InAg2 (P6_3/mmc): vary pressure until the density is 9.541 g/cm³ (tolerance 0.050 g/cm³). Calculated with PET-OMat-S using UPET. Runs are available only at 0, 2.5, 5 and 10 GPa.

At 0 GPa: 9.231 g/cm³. Because pressure raises the density, a value that is too low calls for a step toward 5 GPa. Run at 5 GPa: 9.816 g/cm³. A line through the last two results gives about 2.6 GPa. Nearest setting is 2.5 GPa, result 9.534 g/cm³. That meets the tolerance. No further runs needed.